Finding the strain along [001] under uniaxial stress that gives Nb3Sb (Pm-3n) a target mean nearest-neighbour distance

We look for the strain along [001] under uniaxial stress at which Nb3Sb (Pm-3n) has a mean nearest-neighbour distance of 2.69 Å, within 0.01 Å, using PBE calculations in VASP. Calculations are available only at the following settings: -3.6, -2.4, -1.2 and 0 %.

We start at 0 % and obtain 2.73 Å. The value so far is too high. Since stretching a crystal usually moves its atoms apart, the next run moves to -2.4 %, which gives 2.71 Å. The last step went the right way but not far enough, so -3.6 % comes next. It gives 2.69 Å. This lies within the tolerance of the target, so the search ends after three runs.